Out of 13 crystals that contain magnesium, the goal is one with a reflectance at 589 nm of 18.30 %, within 1.00 %. Candidates are calculated one after another with PBEsol in VASP. Earlier calculations give the following band gaps for the candidates:

| candidate | band gap (eV) |
|---|---|
| MgCuAgSiSe4 (I-4) | 0.67 |
| Mg2ZnAs2 (P3m1) | 0.45 |
| CaMg2PN (P4/mmm) | 0.25 |
| MgPb2SeS2 (I4/mmm) | 0.89 |
| MgSe (rock salt) | 1.77 |
| Mg5ZnO6 (P-6m2) | 2.58 |
| MgBe3Ge4P8 (C2) | 0.85 |
| Mg2PN3 (Cmc2_1) | 3.62 |
| Mg2GaAgS4 (I-42m) | 2.06 |
| CsMg4AsN2 (P4/mmm) | 0.35 |
| MgAs2P2 (P2_1/c) | 0.00 |
| MgGe2SeS2 (I4/mmm) | 0.40 |
| MgZnGa2In2O8 (Pm) | 1.53 |

For crystals that contain magnesium, previous results suggest that the band gap and the reflectance at 589 nm tend to move in opposite directions. So a candidate with a larger band gap is likely to have a lower reflectance at 589 nm.

The first candidate is MgSe, and its reflectance at 589 nm comes out at 24.00 %. Too high. A larger band gap should help, so Mg5ZnO6 is next, with a band gap of 2.58 eV, and it gives 9.37 %. Drawing a straight line through the last two points, the target sits near a band gap of 2.09 eV. The closest remaining crystal is Mg2GaAgS4, at 2.06 eV, which gives 20.95 %. Result after three runs: no crystal found. What we computed and the rule behind the search both point to a band gap between 2.06 eV and 2.58 eV for the crystal we are after. Every untried candidate falls outside that range. The closest was Mg2GaAgS4, at 20.95 %.